The search concerns which of 11 crystals of space group P3m1 has an effective hole mass of 0.53 mₑ to within 0.06 mₑ. Candidates are evaluated one by one using PBEsol in ABINIT. The band gap of each candidate, as known from earlier calculations, is listed in the following table.

| candidate | band gap (eV) |
|---|---|
| AlGa5As2P4 | 0.382 |
| Al2InAsP2 | 0.676 |
| Al7GaN8 | 3.446 |
| ZrHfTiPb3O9 | 2.800 |
| LaScO3 | 3.539 |
| Ga5InP6 | 0.845 |
| Hf2TiPb3O9 | 2.790 |
| ScAl2N3 | 2.845 |
| Al2BP3 | 0.832 |
| GaBSbP | 0.569 |
| Al5GaSb6 | 0.493 |

Among crystals of space group P3m1, a larger effective hole mass has mostly been found together with a larger band gap in earlier work. The selection is guided accordingly. Calculation of the first candidate, Al5GaSb6, gives 0.15 mₑ. Since this result is too low, a crystal with a larger band gap is selected next: Ga5InP6, with 0.845 eV, which gives 0.30 mₑ. The result lies below the target, and the next candidate is therefore Hf2TiPb3O9, whose band gap is larger at 2.790 eV. A value of 0.66 mₑ is obtained. The wanted crystal could not be located among the candidates examined. It is inferred from the results and the governing rule that its band gap lies between 0.845 eV and 2.790 eV, a range in which no untried candidate is found. Across the three runs performed, the closest value, 0.66 mₑ, was computed for Hf2TiPb3O9.